**Screening crystals with the cubic perovskite structure by mean nearest-neighbour distance**

Which of 11 crystals with the cubic perovskite structure reaches a mean nearest-neighbour distance of 2.11 Å, within 0.04 Å? We answer by computing candidates in turn with PET-OMat-S in UPET 0.3.1.

The table below lists the known mean atomic mass of each candidate.

```
candidate	mean atomic mass (u)
CsCaF3	46
BaTaO3	73
CsCdBr3	97
LaFeTe3	116
YCoO3	39
KNiF3	31
KNbSe3	74
LaFeS3	58
YFeS3	48
ScTiO3	28
RbHgBr3	105
```

Among crystals with the cubic perovskite structure, those with a higher mean atomic mass mostly have a larger mean nearest-neighbour distance, according to earlier results. The search uses this trend.

The search begins with BaTaO3. Its mean nearest-neighbour distance is 2.23 Å.

This exceeds the target. The next candidate has a lower mean atomic mass. We choose YFeS3, with 48 u, which yields 2.44 Å.

YFeS3 does not follow the trend. Its result moves away from the target, so the mean atomic mass is not the sole guide. The search goes on. Since the value is above the target, we try ScTiO3, with a lower mean atomic mass of 28 u. This gives 2.08 Å.

This lies within the tolerance, so this crystal is the one looked for.